### Band gap of La2SO2 (P-3m1) as a function of pressure

Target for La2SO2 (P-3m1): band gap of 3.00 eV, tolerance 0.01 eV. The setting varied is pressure. Calculations use PBEsol+D3 in GPAW. Geometry came from a prior PBEsol relaxation. The grid of settings is fixed at 0, 2, 4, 6 and 8 GPa, so every run has to use one of these.

First run at 0 GPa gives 2.97 eV. Run one sat at the edge of the available settings and came out too low. With one side left to search, 4 GPa is next. Result: 3.03 eV. Straight-line estimate: 2.0 GPa. Next run at 2 GPa, the nearest available, returns 3.00 eV. The target is met within tolerance after three runs. No further runs.

All runs described above are listed below in the order they were made.

| pressure (GPa) | band gap (eV) |
|---|---|
| 0 | 2.97 |
| 4 | 3.03 |
| 2 | 3.00 |